At which strain along [100] under uniaxial stress does the mean nearest-neighbour distance of Si4GeSn (Cm) reach 2.4129 Å, within 0.0006 Å? This was determined with MACE-MPA-0 calculations in MACE. At 0, +0.8, +1.6 and +2.4 %, and at no other setting, runs could be performed.

A value of 2.4014 Å is obtained in the first run, at 0 %. Because stretching a crystal usually moves its atoms apart, a result that is too low points to +1.6 % as the next setting. That run gives 2.4101 Å.

Joining the last two runs by a straight line gives an estimate of about +2.11 %, and the closest setting that can be used, +2.4 %, gives 2.4131 Å. The result meets the target of 2.4129 Å within the tolerance, which ends the search.